# Using biaxial strain in the (001) plane to steer Zr3Hf2Ti3N8 (P2/m) toward a chosen volume per atom

We look for the biaxial strain in the (001) plane that brings the volume per atom of Zr3Hf2Ti3N8 (P2/m) to 10.42 Å³, within 0.04 Å³, calculating each setting with vdW-DF-cx in SIESTA. The settings available for the runs are -4.5, -3, -1.5 and 0 %, and no others.

The first run, at 0 %, gives 10.96 Å³. The value so far is too high. Since stretching a crystal usually gives it more volume, we move to −3 %, which gives 10.43 Å³. That result is close enough to the target of 10.42 Å³, and we stop after two runs.